# Screening crystals of space group I4/m that contain oxygen for a given electronic permittivity

To find which of 12 crystals of space group I4/m that contain oxygen has an electronic permittivity of 5.24 within 0.10, I calculated the candidates one by one with PBE in VASP 6.6.1.

For reference, the candidates and their minimum direct gap, known from earlier calculations, are:

```
candidate,minimum direct gap (eV)
Sr2ZrTiO6,2.6
Ba2CaMoO6,2.2
MgZn2WO6,1.7
MgMoPb2O6,2.0
Sr2HfSnO6,3.9
Sr2MgMoO6,2.2
HfTiPb2O6,2.4
Ca2MgMoO6,2.4
Sr2ZrHfO6,3.9
Sr2TaGaO6,4.1
Ba2CaWO6,2.9
Sr2HfTiO6,2.7
```

I picked the next candidate using a trend seen in earlier results for crystals of space group I4/m that contain oxygen, where those with a larger minimum direct gap mostly have a lower electronic permittivity.

For the first candidate, HfTiPb2O6, the calculation gives 7.30. The value is above the target. Moving to a larger minimum direct gap, I calculated Sr2TaGaO6, whose minimum direct gap is 4.1 eV, and found 4.52. The value is below the target. Moving to a smaller minimum direct gap, I calculated Sr2HfSnO6, whose minimum direct gap is 3.9 eV, and found 4.24. Against the rule of thumb, Sr2HfSnO6 moved the result away from the target. The minimum direct gap evidently does not determine the outcome alone, and the search continued. Since the result falls short of the target, the next candidate has a smaller minimum direct gap. I took Ba2CaWO6 (2.9 eV) and obtained 4.47. Since the result falls short of the target, the next candidate has a smaller minimum direct gap. I took Sr2ZrTiO6 (2.6 eV) and obtained 5.34. The search therefore ends here, with this crystal as the one sought.